**Searching among sheets that contain platinum for a chosen interlayer binding energy**

Which of 10 sheets that contain platinum has an interlayer binding energy of 0.30 J/m², within 0.02 J/m²? To answer this, the interlayer binding energy of one candidate after another is calculated with PBE+D3(BJ) in VASP. Earlier calculations provide the layer spacing for every candidate. These values are collected in the following table.

| candidate | form | layer spacing (Å) |
|---|---|---|
| Pt2TeSe | parallel, Se over Pt | 6.8751 |
| Pt3Te2Se4 | parallel, Se over Te | 14.6784 |
| NiPtSe2 | turned 180°, Se over Pt | 6.3810 |
| PtS2 | parallel, S over S | 5.9732 |
| PtBrCl | parallel, Br over Br | 5.0522 |
| PtTeSe | turned 180°, Te over Te | 5.3341 |
| PtSe2 | parallel, Se over Pt | 5.5778 |
| PtO2 | parallel, O over O | 4.8450 |
| PtSeS | turned 180°, Se over S | 6.1255 |
| Pt2TeS | turned 180°, S over Pt | 6.5941 |

Among sheets that contain platinum, a larger layer spacing has mostly gone together with a higher interlayer binding energy in earlier results, and the search uses this as a guide.

The first calculation, for Pt2TeSe, yields an interlayer binding energy of 0.69 J/m². As the result exceeds the target, we turn to a crystal with a smaller layer spacing, namely PtO2 (4.8450 Å), which yields 0.27 J/m². Joining the last two results with a straight line points to a layer spacing of about 4.9900 Å. Among those still untried, PtBrCl (5.0522 Å) is nearest, and its result is 0.39 J/m². After three runs, the search ends without a match. The results so far, taken together with the rule that guided the search, indicate that the wanted crystal should have a layer spacing between 4.8450 Å and 5.0522 Å. None of the untried candidates falls in that range, however. The closest result was that of PtO2, at 0.27 J/m².